The aim was to find the strain along [0001] under uniaxial stress at which the volume per atom of CuSn (NiAs type) reached 18.305 Å³, within 0.020 Å³. This was determined by calculations with PBEsol in VASP. Only the settings -4.5, -3, -1.5 and 0 % were accessible to the calculations.

At −3 %, the initial calculation yielded 18.033 Å³.

The current value was too low, and because stretching a crystal usually gives it more volume, the search turned to the side this implied. At 0 % the result was 18.315 Å³.

As this was within the tolerance, the search stopped at that point.